Searching crystals that contain potassium for a target band gap

Can one of 14 crystals that contain potassium reach a band gap of 3.05 eV? A match within 0.20 eV counts. We test candidates one after another with G0W0@PBE, run in VASP. Before these calculations, the structures had been relaxed with r2SCAN.

One property is known from the start: the mean atomic mass. The table lists it for every candidate.

```
candidate                 mean atomic mass (u)
K2TiCl6 (Fm-3m)                          37.64
KPO3 (R3m)                               23.61
KGeI3 (R3m)                              98.49
K2GaBO4 (F-43m)                          27.84
KBr (rock salt)                          59.50
KNO3 (R3m)                               20.22
KSrCO3F (P-6m2)                          29.39
KZnF3 (cubic perovskite)                 32.29
KNbO3 (R3m)                              36.00
K3Bi (Fm-3m)                             81.57
KMgF3 (cubic perovskite)                 24.08
K2S (antifluorite)                       36.75
KI (rock salt)                           83.00
KAuSe (Cmcm)                            105.01
```

Among crystals that contain potassium, a higher mean atomic mass mostly goes with a smaller band gap, according to earlier results. The search uses this to pick the next candidate.

First up is K2GaBO4, with a band gap of 5.72 eV.

Too high. KBr has a higher mean atomic mass, namely 59.50 u, so it comes next. It gives 7.02 eV.

The result for KBr moved away from the target, against the rule of thumb. So the mean atomic mass is not all that counts. The search goes on. To bring the value down, we need a higher mean atomic mass. KAuSe has 105.01 u and gives 2.97 eV.

With 2.97 eV, KAuSe is close enough. The search ends here.